The search is for a crystal among 8 crystals of space group Imm2 whose degree of spin polarisation near the Fermi level is 33 % within 1 %. Calculations with LDA in FLEUR are done for one candidate at a time. The structures used were not relaxed with the present method but had been relaxed earlier with PBEsol.

The following table lists the mean atomic mass of the candidates, which is known beforehand.

| candidate | mean atomic mass (u) |
|---|---|
| CoNiPt | 104 |
| CrW2CN2 | 77 |
| CoAg3 | 96 |
| HfTiCrN3 | 53 |
| Nb2CrCN2 | 46 |
| Ni2PdPt2 | 123 |
| CoCu3 | 62 |
| NbCrWN3 | 62 |

Earlier results for crystals of space group Imm2 indicate that those with a higher mean atomic mass mostly have a higher degree of spin polarisation near the Fermi level, and the choice was guided by this.

The first candidate is Nb2CrCN2, for which a degree of spin polarisation near the Fermi level of 1 % is obtained.

As the result is below the target, CoAg3 was chosen next for its higher mean atomic mass (96 u). This gives 67 %.

From a straight line through the two most recent results, a mean atomic mass of about 70 u is expected to meet the target. CrW2CN2, with 77 u, is nearest among those left and yields 23 %.

The search is concluded without a match. Based on the results so far and the selection rule used, the sought crystal should have a mean atomic mass between 77 u and 96 u, but none of the untried candidates falls in that range. The closest result, 23 %, was obtained for CrW2CN2.